Adjusting strain along [1-100] under uniaxial stress to reach a target transverse strain in AlGa2InO6 (R3)

The aim of this series is to determine at which strain along [1-100] under uniaxial stress the transverse strain of AlGa2InO6 (R3) reaches 0.958 %, within 0.100 %. Calculations with PBEsol in VASP 6.6.1 are used to answer this. The runs are restricted to -3, -1.5, +1.5 and +3 %, and no other settings are available.

The initial run was made at +3 % and produced -0.909 %. The value obtained so far is too low. Since a crystal that is stretched in one direction usually shrinks across it, the next run was made at -1.5 %, which gives 0.490 %. A straight line through the last two runs reaches the target at about -3.0 %. The nearest available setting is -3 %, which gave 0.993 %. The result is within the tolerance, so no further runs are required.

The table below gives the complete record of runs, arranged in the order in which they were made.

```
strain (%)  transverse strain (%)
3                          -0.909
-1.5                        0.490
-3                          0.993
```